### The share of Te replaced by Se at which Bi2Te3 (R3m) reaches a given lattice parameter c

Task: find the share of Te replaced by Se at which Bi2Te3 (R3m) has a lattice parameter c of 10.7899 Å, within 0.0400 Å. The runs use rVV10 in the unnamed plane-wave code. Runs are possible only at 0, 33.3, 66.7, 83.3 and 100 %.

At 100 %, the first run gives 10.1754 Å. Run one used an end setting and came out too low. That leaves settings on one side only. Next is 66.7 %, which gives 10.5729 Å. The last two runs give a straight line. It reaches the target at about 49 %. We run at 33.3 %, the nearest setting, and get 10.7713 Å. The value lies within the tolerance, so we stop.